The question is which of 12 crystals of space group P-3m1 has an elastic constant C44 of 34.15 GPa. A tolerance of 4.00 GPa is allowed. Each candidate is calculated one at a time with SevenNet-0 in SevenNet. From earlier calculations we have the following volumes per atom.

```
candidate   volume per atom (Å³)
NbCr2C3                     9.44
Zr2HfCN2                   12.39
LuYAl2O6                   11.73
HfWN2                      10.66
BaSr2Nb3O9                 13.90
CuIr                       13.49
PdPtTe2                    22.37
AlMo4P2C                   14.26
Co2IrSi6                   13.83
Ni2PtSi6                   14.19
NiRu2                      12.99
Ti3SnPb2O9                 12.47
```

Earlier results for crystals of space group P-3m1 show a pattern. Those with a larger volume per atom mostly have a lower elastic constant C44. This guides the choice.

Co2IrSi6 is calculated first. Its elastic constant C44 is 0.15 GPa. This is too low. So a crystal with a smaller volume per atom comes next. That is LuYAl2O6, with a volume per atom of 11.73 Å³. It gives 123.30 GPa. The linear estimate from the last two results is a volume per atom of about 13.25 Å³. The closest remaining candidate is CuIr, with 13.49 Å³. Its result is 43.20 GPa. The search ends without a match. The results so far and the search rule place the wanted crystal at a volume per atom between 13.49 Å³ and 13.83 Å³. None of the untried candidates lies in that range. The closest result is that of CuIr, at 43.20 GPa.